We look among 8 crystals of space group P3m1 for one whose density of states near the Fermi level is 0.412 states/eV per atom, to within 0.010 states/eV per atom. Each candidate is calculated separately with PBE in ABINIT. The crystal structures were relaxed beforehand with PBE+D3(BJ), a different method from the one used here.

The table lists the known mean atomic mass of each candidate.

```
candidate  mean atomic mass (u)
Re2Se3S                  106.90
Sn2TeS3                   76.87
ZrSnTe4                  120.06
YMoSe3                    84.35
Hf2TeS3                   96.79
In2Te3                   122.49
GaB3P2N2                  24.01
AlB3P2N2                  18.67
```

Earlier results on crystals of space group P3m1 link the two properties. Where the mean atomic mass is higher, the density of states near the Fermi level is mostly higher as well, and this guides which candidate to try.

1. First candidate: GaB3P2N2. Its density of states near the Fermi level comes out at 0.181 states/eV per atom.
2. The result is below the target, so we move to a higher mean atomic mass. Sn2TeS3 has 76.87 u and gives 0.248 states/eV per atom.
3. The value falls short. A higher mean atomic mass should help, so ZrSnTe4, at 120.06 u. It gives 0.406 states/eV per atom.

This crystal meets the condition, and the search ends here.